For GaAlAs2 (R3m), the strain along [0001] under uniaxial stress that gives a maximum zone-centre phonon frequency without LO shift of 369.7 cm⁻¹, within 1.0 cm⁻¹, is sought with PBEsol calculations in VASP 6.6.1. Only the settings -4.5, -3, -1.5 and 0 % are available for runs.

A first calculation at -4.5 % yields 378.2 cm⁻¹.
The first run used the extreme setting and gave a value that is too high, so only settings on one side remain. The next is -3 %, which gives 372.1 cm⁻¹.
The last step went the right way but not far enough. At 0 %, further on, the result is 358.1 cm⁻¹.
One side of the target is at -3 %, the other at 0 %. The run at -1.5 %, between them, gives 365.4 cm⁻¹.
Neither -3 % nor -1.5 % gives a result within tolerance of the target, 369.7 cm⁻¹, although the target lies between their results. The nearer one is -3 % (372.1 cm⁻¹). By a straight line between the two, the target would be reached at about -2.5 %.